The target here is a density of 5.817 g/cm³ for SrMgHfTiO6 (F-43m), accepted within 0.010 g/cm³. Runs at different values of the pressure are calculated with PBEsol in VASP until one meets it. The set of settings for which runs can be carried out is fixed to 0, 2, 4 and 8 GPa.

The first run, at 2 GPa, gives 5.881 g/cm³.

The next setting follows from the fact that pressure raises the density. Since the value so far is too high, the run is made at 0 GPa, and the result is 5.818 g/cm³.

That is close enough to the target of 5.817 g/cm³, and the search stops after two runs.